Which of 10 films with (010) faces has an ionisation energy of 7.698 eV, within 0.060 eV? The ionisation energy is calculated for one candidate at a time with HSE06 in VASP. Structures had previously been relaxed with PBE. Earlier calculations give the following band gaps for the candidates.

| candidate | crystal structure | film | band gap (eV) |
|---|---|---|---|
| Al5SbAs3P(010) | Imm2 | 6.1 Å | 0.427 |
| GaIn2Sb3(010) | Imm2 | 13.8 Å | 0.855 |
| Sb2Te2Se(010) | Pm | 14.7 Å | 0.731 |
| Pb5TeS4(010) | C2/m | 8.6 Å | 1.890 |
| Al3SbAsP(010) | Imm2 | 8.2 Å | 1.411 |
| GeSn(010) | Imm2 | 7.2 Å, H-capped | 0.673 |
| PbF2(010) | Pnma | 7.8 Å | 5.681 |
| GeSe2(010) | Fdd2 | 22.1 Å | 1.979 |
| SnS(010) | Pnma | 4.0 Å | 1.863 |
| La2YSc2InN6(010) | – | 7 Å, La at the surface | 1.075 |

The choice is guided by earlier results for films with (010) faces, in which the ionisation energy is mostly higher where the band gap is larger.

The first calculation, of Pb5TeS4(010), yields 5.148 eV. To raise the result, PbF2(010), with a larger band gap of 5.681 eV, is calculated next: 7.679 eV. The search ends here, as this crystal fulfils the requirement.